### A screen of crystals of four elements by Debye temperature

The candidates are 11 crystals of four elements, and the target is a Debye temperature of 541.0 K, within 10.0 K. Calculations with MACE-MPA-0 in MACE treat them one at a time.

For each candidate, the mean nearest-neighbour distance is known from earlier calculations and appears in the following table.

| candidate | structure | mean nearest-neighbour distance (Å) |
|---|---|---|
| Lu2Y2S5O | C2 | 2.4768 |
| Si2CSO | Cc | 1.7895 |
| LaInTeO | R3m | 2.6711 |
| SrCaSn2O6 | Fm-3m | 2.2136 |
| Fe3CoNiPt | P4mm | 2.5310 |
| Ba2Hf3PbO9 | P4/mmm | 2.2638 |
| ZrHf2Nb3N6 | P3m1 | 2.2262 |
| TaNbRu3W | P4mm | 2.7005 |
| SrY4PbO8 | Amm2 | 2.2958 |
| TiSi2GeO8 | Pm | 1.8346 |
| Ti4Ni3PtSi4 | Pm | 2.4192 |

Among crystals of four elements, a larger mean nearest-neighbour distance mostly goes with a lower Debye temperature, according to earlier results. The search uses this trend to pick the next candidate.

For Fe3CoNiPt, the first candidate, the result is 377.2 K. Since the result falls short of the target, the next choice is Ba2Hf3PbO9, whose mean nearest-neighbour distance of 2.2638 Å is smaller. It yields 439.0 K. The last two results, taken along a straight line, suggest a mean nearest-neighbour distance of roughly 1.8228 Å. Among the candidates left, TiSi2GeO8 with 1.8346 Å is the closest match and gives 914.2 K. Joining the last two points by a straight line gives about 2.1717 Å as the mean nearest-neighbour distance for the target. Among those left, SrCaSn2O6 at 2.2136 Å is nearest, with a result of 537.8 K. With this result the crystal sought is found, and no further candidates are examined.